## Search among crystals that contain bismuth for a crystal with a prescribed volume per atom

To find a crystal among 17 crystals that contain bismuth with a volume per atom of 35.1 Å³ (within 1.0 Å³), candidates were calculated one after another at the r2SCAN level using VASP. For every candidate, the mean atomic mass was available beforehand and is given below.

```
candidate	mean atomic mass (u)
V6Bi3Sb (R3m)	105.4
LiBiTe2 (R-3m)	117.8
Cu3Bi (Fm-3m)	99.9
CdBi2 (I4_122)	176.8
In2Cu3Bi (Amm2)	104.9
BiSbTe3 (R3m)	142.7
LaBi3O8 (Cm)	74.5
Sc2TiBiO6 (R3)	44.3
Bi4Se4IBr3 (Pm)	126.5
Ti3Bi (P6_3/mmc)	88.1
NaZr2BiO6 (R3)	51.0
Bi5Sb3Te12 (Pm)	147.1
Li3Bi (Fm-3m)	57.4
BaPd2Bi2 (P4/mmm)	153.6
LiHfTiBiO6 (F-43m)	53.8
MgSnBi2 (R3m)	140.2
Ca2TaBiO6 (C2/m)	56.6
```

The choice among the candidates is guided by earlier results for crystals that contain bismuth, in which a higher mean atomic mass mostly came with a larger volume per atom.

The search starts with Cu3Bi, which yields a volume per atom of 15.9 Å³. Since the result falls short of the target, we moved to a higher mean atomic mass and calculated BaPd2Bi2 (153.6 u), obtaining 27.8 Å³. Being too low, this led us to a candidate with a higher mean atomic mass, namely CdBi2 (176.8 u), for which the calculation gives 35.0 Å³. As this value agrees with 35.1 Å³ within the tolerance, this is the crystal sought, and the search ends here.